Finding the strain along [001] under uniaxial stress at which Nb2O5 (C2/m) reaches a target mean nearest-neighbour distance

Question: at which strain along [001] under uniaxial stress does the mean nearest-neighbour distance of Nb2O5 (C2/m) reach 1.8451 Å, within 0.0006 Å? Calculations with HISS in the unnamed plane-wave code answer it. Runs are possible only at -3, -2, -1 and 0 %.

Starting at 0 %, the calculation returns 1.8380 Å. The opening run takes an extreme setting. Its value comes out too low, so only the settings on one side stay in play. Next is −1 %, which gives 1.8414 Å. A linear estimate places the target at about −2.1 %. Since −2 % is the nearest available setting, the next run uses it and gives 1.8452 Å. This meets the target of 1.8451 Å within the tolerance, and the search stops.